The aim here is to identify, among 12 crystals of space group R-3m, a crystal whose transverse speed of sound equals 1.425 km/s within 0.200 km/s. Candidates are calculated one after another with PET-OMat-S in UPET.

For each candidate, the mean atomic mass is already available and is listed below.

```
candidate   mean atomic mass (u)
CdNiTe2                      107
Cu3Pb                         99
FeCoNi2                       58
Ti3Co4Ag                      61
Li2MgMnPd4                    65
SrHfN2                        74
Sc4AlN5                       28
ZrMoN2                        54
NbAlC2                        36
AlInAu2O4                     75
ZnPbTe2                      132
SiGe5N8                       36
```

For crystals of space group R-3m, earlier results suggest that a higher mean atomic mass usually accompanies a lower transverse speed of sound, and the candidates are chosen with this in mind.

1. The first candidate is ZrMoN2, for which the transverse speed of sound comes out as 3.030 km/s.
2. The result lies above the target. A candidate with a higher mean atomic mass is therefore selected, namely AlInAu2O4, at 75 u, and its calculation yields 2.114 km/s.
3. On a linear estimate, the target should be met at a mean atomic mass near 91 u. Cu3Pb, with a mean atomic mass of 99 u, is the nearest of the remaining crystals and gives 1.343 km/s.

The search thus concludes with Cu3Pb, whose value of 1.343 km/s meets the target.